For ZnSe (zinc blende), we search for the share of Zn replaced by Mg that gives a band gap of 3.7 eV, with a tolerance of 0.1 eV. The calculations use mBJ in VASP. We did not relax the structures with the same method. They had already been relaxed with PBEsol. The settings we are able to run are 0, 25, 50, 75 and 100 %, and no others.

Our starting point is 50 %, with a result of 3.3 eV.

We are below the target and do not yet know which way to go, so we also run at 75 %. That gives 3.6 eV. That falls within the tolerance, so the search is finished.